**Finding the biaxial strain in the (001) plane that gives GeSnO4 (Pnc2) the wanted volume per atom**

We're searching for the biaxial strain in the (001) plane that gives GeSnO4 (Pnc2) a volume per atom of 10.272 Å³, plus or minus 0.030 Å³, by running PET-MAD-S 1.6+D3(BJ) in UPET at several settings. We can only run the calculation at a fixed set of settings, namely -3, -1.5, 0, +1.5 and +3 %.

Starting at +1.5 %, the result is 10.593 Å³. The value so far is too high. We know that stretching a crystal usually gives it more volume, so the next setting should lie on the side that corrects this. That points to 0 %, which gives 10.424 Å³. A straight line through the last two results hits the target at roughly -1.3 %. The nearest setting to that is -1.5 %, which gives 10.263 Å³. This result is within the tolerance, which ends the search.